Goal: find among 8 crystals that contain germanium a crystal whose band gap is 0.715 eV, within 0.040 eV. Each candidate was calculated separately with r2SCAN in the unnamed plane-wave code. All calculations started from structures that had been relaxed with PBEsol. The candidates and their already known mean atomic masses were as follows.

| candidate | mean atomic mass (u) |
|---|---|
| GeSn2C (P6_3mc) | 80.5 |
| GeSn2N4 (Pm) | 52.3 |
| Pt6SiGe2 (P-6) | 149.3 |
| HfGeN2 (R3m) | 69.8 |
| Ge2SnN4 (R3m) | 45.7 |
| Al2Ni9Ge (P4/mmm) | 54.6 |
| Si2Ge (C2/m) | 42.9 |
| YCo2Ge2 (I4/mmm) | 70.4 |

Earlier results for crystals that contain germanium showed that those with a higher mean atomic mass mostly have a smaller band gap. This guided the choice of candidates.

A first calculation for Pt6SiGe2 gave 0.000 eV.

This was too low, so a crystal with a lower mean atomic mass came next: YCo2Ge2, whose mean atomic mass is 70.4 u. It gave 0.000 eV.

The result fell short of the target, so we went to Si2Ge, whose mean atomic mass of 42.9 u is lower. It gave 0.734 eV.

That matched the target of 0.715 eV, and no further crystals were checked.